**Finding a suitable minimum optical phonon frequency among crystals of space group P31m**

We ask which of 8 crystals of space group P31m has a minimum optical phonon frequency of 162 cm⁻¹, within 5 cm⁻¹. The minimum optical phonon frequency is calculated with PET-OMAD-S in UPET 0.3.1, one candidate at a time.

Earlier calculations provide the mean nearest-neighbour distance for all of the candidates, summarised in the table that follows.

```
candidate      mean nearest-neighbour distance (Å)
NbV5C3                                       2.006
Zn2CdHg3Se3S3                                2.440
TaNbCN                                       2.230
Al6P5N                                       2.173
GaIn5P6                                      2.466
In6PN5                                       2.188
Al5InP6                                      2.379
Mg5ZnTe6                                     2.722
```

Earlier results give a useful pointer here: among crystals of space group P31m, those with a larger mean nearest-neighbour distance tend, in most cases, to have a lower minimum optical phonon frequency.

The first candidate is Zn2CdHg3Se3S3, and its minimum optical phonon frequency comes out as 32 cm⁻¹.

As the value is too low, the next candidate should have a smaller mean nearest-neighbour distance. For NbV5C3, with 2.006 Å, the calculation gives 207 cm⁻¹.

From a linear estimate based on the last two results, the target should lie at a mean nearest-neighbour distance near 2.118 Å. The nearest remaining candidate, Al6P5N at 2.173 Å, gives 93 cm⁻¹.

After three runs, the search closes without finding the crystal it was looking for. Judging from the results and the guiding rule, that crystal should have a mean nearest-neighbour distance somewhere between 2.006 Å and 2.173 Å, yet no remaining candidate lies in this interval. The nearest value obtained was 207 cm⁻¹, for NbV5C3.